The task is to find the biaxial strain in the (110) plane at which ZrHfSi2O8 (I-4m2) has a volume per atom of 10.75 Å³, allowing a deviation of 0.02 Å³. To do so, we perform calculations with PBEsol in VASP 6.6.1. Only the settings -2, -1, 0, +1 and +2 % are available for the calculations.

We begin at 0 % and obtain 10.81 Å³.

The value so far is too high. We know that stretching a crystal usually gives it more volume, so the next setting to try is -1 %. It gives 10.72 Å³. This search finds no suitable setting. The target of 10.75 Å³ lies between the results of the neighbouring settings -1 % and 0 %, and both are outside the tolerance. The result of -1 %, 10.72 Å³, is the closer one. If we draw a straight line between the two results, it reaches the target at about -0.7 %.